**Finding the strain along [0001] under uniaxial stress that gives FeCo2Si6 (P-3m1) a chosen uniaxial stress**

The task is to find the strain along [0001] under uniaxial stress at which FeCo2Si6 (P-3m1) has a uniaxial stress of -4.64 GPa. A result within 0.40 GPa counts. We use PET-OMat-S in UPET 0.3.1. We can only run the calculation at a fixed set of settings. These are -2, -1, +1 and +2 %.

Run one, at -1 %, gives -2.22 GPa. Physics tells us that more stretching needs more tensile stress. The value is too high, so we step to -2 %. The result is -4.68 GPa. The result lies within the tolerance. The search is over after two runs. An interpolation between runs puts exactly -4.64 GPa at roughly -1.98 %.